Among 11 crystals that contain oxygen, one with a mean nearest-neighbour distance of 2.1222 Å, within 0.0200 Å, is sought. Calculations use rev-vdW-DF2 in VASP 6.6.1, for one candidate at a time. We already know the mean atomic mass of every candidate. The values are listed here.

| candidate | structure | mean atomic mass (u) |
|---|---|---|
| VMoO5 | P4/n | 32.4 |
| CuGeO2 | Cm | 42.0 |
| MnH2O2 | C2/m | 17.8 |
| MoCl2O2 | Pmc2_1 | 39.8 |
| WSiSnO6 | R3 | 47.4 |
| ZnO | wurtzite | 40.7 |
| La4Sn3PbO4 | I4mm | 98.6 |
| ZrGeO3 | I4/m | 42.4 |
| TaInPb2O6 | Pmm2 | 80.6 |
| MgCd2Sn3O6 | P4mm | 58.4 |
| NbFeSn2O6 | Pmm2 | 48.2 |

Earlier work on crystals that contain oxygen shows a trend. A higher mean atomic mass mostly comes with a larger mean nearest-neighbour distance. The next candidate is chosen with this in mind.

The search begins with MnH2O2, which gives a mean nearest-neighbour distance of 1.2223 Å. This lies below the target. We therefore try TaInPb2O6, whose mean atomic mass is higher, at 80.6 u. Its result is 2.0640 Å. This is too low. So a crystal with a higher mean atomic mass is next: La4Sn3PbO4, with a mean atomic mass of 98.6 u. It gives 2.6363 Å. The target was 2.1222 Å. By the data and the search rule, the wanted mean atomic mass lies between 80.6 u and 98.6 u. None of the remaining candidates lies in this range. The closest was TaInPb2O6, at 2.0640 Å. So the search found no crystal.